Target volume per atom of ZrTiO4 (P2_12_12): scan over biaxial strain in the (010) plane

The task was to find the biaxial strain in the (010) plane at which the volume per atom of ZrTiO4 (P2_12_12) reached 11.495 Å³, within 0.010 Å³. This was answered with calculations using PET-OMat-S in UPET. Only the settings -1.5, -1, -0.5 and 0 % were accessible to the calculations.

The search began with a run at 0 % and a result of 11.623 Å³. The value at that point was too high. Since stretching a crystal usually gives it more volume, the next run used -1 %, which gave 11.492 Å³. With this result inside the tolerance, the search was complete after two runs.